The aim is to find the biaxial strain in the (001) plane at which NbVRu2N4 (Cm) reaches a density of 8.334 g/cm³, to within 0.010 g/cm³. We use r2SCAN calculations, run in the unnamed code. Calculations are only available at the following settings: -1.2, 0, +1.2 and +2.4 %.

The starting point is 0 %, with a result of 8.429 g/cm³. So far the result is too high. We know that stretching a crystal usually lowers its density, and that points the search toward +2.4 %. The run with +2.4 % gave 8.230 g/cm³. Drawing a straight line through the last two results puts the target at about +1.1 %. We run at +1.2 %, the closest setting available, and get 8.334 g/cm³. This is close enough to the target of 8.334 g/cm³, and the search ends after three runs.